# Tuning the change in volume per atom of TiSe2 (CdI2 type) by pressure

The change in volume per atom of TiSe2 (CdI2 type) is to be brought to −1.915 %, within 0.100 %, by choosing the pressure. The calculations use GPAW 26.7.0 with LDA. Calculations can be done at 0.5, 1, 1.5 and 2 GPa and at no other setting.

The first value, obtained at 0.5 GPa, is −0.985 %. A value that is too high at the outermost setting leaves a single direction open. The search therefore continues with 1.5 GPa and obtains −2.744 %. A straight line through the last two runs reaches the target at about 1.03 GPa. The nearest setting available is 1 GPa, which gives −1.897 %. With this value the target of −1.915 % is met, and no further run is needed.